Tuning the minimum direct gap of Ga4Se3S (P3m1) by strain along [1-100] under uniaxial stress

At what strain along [1-100] under uniaxial stress is the minimum direct gap of Ga4Se3S (P3m1) equal to 0.788 eV, within 0.010 eV? PBE+D3(BJ) calculations in VASP 6.6.1 give the answer. The available settings are -1, 0, +1 and +2 %, and no others can be run.

The search starts at 0 %, with a result of 0.881 eV.

The result is too high, and a single run cannot tell which way to move. At +1 % it is 0.795 eV.

That result is close enough to 0.788 eV. The search stops after two runs.